Which share of O replaced by N gives LuYSi2O7 (C2) the wanted maximum gap near the Fermi level?

The question here is at which share of O replaced by N the maximum gap near the Fermi level of LuYSi2O7 (C2) reaches 3.40 eV, within 0.01 eV. Calculations with PBE in Quantum ESPRESSO answer it. Since the calculations can only be done at 0, 4.76, 7.14 and 14.29 %, the question really comes down to which of these settings gets closest.

A first run at 14.29 % gives 3.36 eV. Starting at an extreme setting has a useful consequence here: the value was too low, so every remaining candidate lies on the same side. The next run used 4.76 % and returned 3.43 eV.

From the last two runs, a linear estimate gives about 8.8 %. Taking the nearest available setting, 7.14 %, the result is 3.40 eV. That is within the tolerance, so the search stops here.